The question is which pressure gives CaMg2As2 (P-3m1) a lattice parameter c of 6.9842 Å, within 0.0100 Å. It is answered by calculations with PET-OMat-S, carried out in UPET 0.3.1. Calculations are available only at the following settings: 0, 1, 2, 3 and 4 GPa.

Starting at 4 GPa, the result is 6.9306 Å. The next run uses 2 GPa and gives 7.0296 Å. This choice follows from the value so far being too low, since pressure usually shortens the lattice parameters.

A linear estimate from the last two runs puts the target at about 2.9 GPa. The closest setting available is 3 GPa, and it gives 6.9783 Å. That is close enough to 6.9842 Å, and no further runs are made. In total three runs were needed.